**The minimum direct gap of crystals of space group Cm: selection of a crystal with the wanted value**

Which of 10 crystals of space group Cm has a minimum direct gap of 0.965 eV, within 0.040 eV? Candidates are calculated one after another with vdW-DF-C09 in SIESTA. Structures relaxed beforehand with PBE+D3(BJ) were used. The following table gives the mean atomic mass of each candidate, known in advance.

| candidate | mean atomic mass (u) |
|---|---|
| Ga3Se2S | 66.53 |
| WMo3S8 | 60.68 |
| Bi2Sb2Te3Se3 | 128.12 |
| ZrHf3Se2S6 | 81.42 |
| WMoSe4 | 99.28 |
| W2SeS3 | 90.47 |
| Sb4Te3S3 | 96.60 |
| Mo2SeS3 | 61.18 |
| HfPt2Se5S | 110.62 |
| WSeS | 98.29 |

Earlier results for crystals of space group Cm show that those with a higher mean atomic mass mostly have a smaller minimum direct gap. This is used to guide the choice of candidates.

A minimum direct gap of 0.450 eV is obtained for ZrHf3Se2S6, the first candidate. Since the value is too low, WMo3S8 is calculated next for its lower mean atomic mass of 60.68 u. The result is 1.480 eV. A straight line through the last two results puts the target at a mean atomic mass of about 71.05 u. Ga3Se2S comes nearest among those left (66.53 u) and gives 0.976 eV. With three runs made in total, this crystal is identified as the one sought.